# Searching crystals that contain antimony for a desired bulk modulus

We searched 16 crystals that contain antimony for a bulk modulus of 85 GPa (within 2 GPa). The bulk modulus of each candidate was computed in turn with PET-OMat-S+D3(BJ) in UPET.

Each candidate's volume per atom is already available from earlier calculations, and we list these values here.

| candidate | structure | volume per atom (Å³) |
|---|---|---|
| Ga3SbAsP | Imm2 | 23.84 |
| Ga5Sb2AsP2 | P1 | 23.84 |
| Bi4Sb4TeSe5S6 | Pm | 26.53 |
| Sc2Sb2Te3S3 | Cm | 26.64 |
| Bi2Sb2Te5Se | P2/m | 31.80 |
| Sb4Te3Se2S | Cm | 28.55 |
| Ga3In3SbP5 | P31m | 24.11 |
| InBSbP | R3m | 21.58 |
| CrSbO4 | Cmcm | 12.50 |
| Ga4In2Sb3As3 | P3m1 | 27.73 |
| Bi6Sb2Te10SeS | P1 | 32.50 |
| Cs5Sr2Bi2Sb | I4mm | 49.35 |
| Al5In3Sb4As2P2 | Cm | 27.00 |
| Ga3InSb4 | P-43m | 30.29 |
| Al5BiSb4 | R3m | 29.71 |
| AlGaInSbAs2 | Pm | 26.67 |

We are guided by earlier results for crystals that contain antimony, in which a larger volume per atom mostly came with a lower bulk modulus.

Calculating Ga3SbAsP first, we find a bulk modulus of 63 GPa. To bring the result up, we pick a crystal with a smaller volume per atom, namely CrSbO4 (12.50 Å³), and obtain 84 GPa. This is close enough to 85 GPa to satisfy the tolerance, and we take this crystal as the result.